Finding the biaxial strain in the (001) plane that gives Pb5Te4S (I4/mmm) the wanted minimum direct gap

At what biaxial strain in the (001) plane does Pb5Te4S (I4/mmm) reach a minimum direct gap of 0.57 eV, within 0.01 eV? To find out, I run calculations with AM05 in SIESTA. For reference, the settings that can be run are -1, 0, +1 and +2 %. Values in between cannot be computed directly.

At 0 % the result is 0.46 eV. That is too low. With one run it is not yet clear which way to go, so a second run is made at -1 %. It gives 0.38 eV.

From the last two runs, a linear estimate gives +1.4 %. The closest setting available is +1 %, and it gives 0.52 eV. A linear estimate from the last two points puts the target near +1.7 %. I run at +2 %, the closest setting, and get 0.57 eV. The target of 0.57 eV is now met within the tolerance, so the search ends after four runs.

Below is the full list of these runs, in the order in which they were run.

```
strain (%),minimum direct gap (eV)
0,0.46
-1,0.38
1,0.52
2,0.57
```